# Reaching a set volume per atom in HfSiC2 (R3m) by varying the share of Hf replaced by Ti

Goal: find the share of Hf replaced by Ti at which HfSiC2 (R3m) has a volume per atom of 12.7 Å³ (±0.1 Å³). All runs used PBE in VASP. Runs are only available at 0, 33.3, 66.7 and 100 %.

First run at 66.7 %, result 12.3 Å³.
Too low, but one run can't show which way to move. A second run at 100 %: 11.8 Å³.
The last two runs, joined by a straight line, put the target near 40 %. The closest available, 33.3 %, gives 12.8 Å³.
That is close enough, so the search stops after three runs.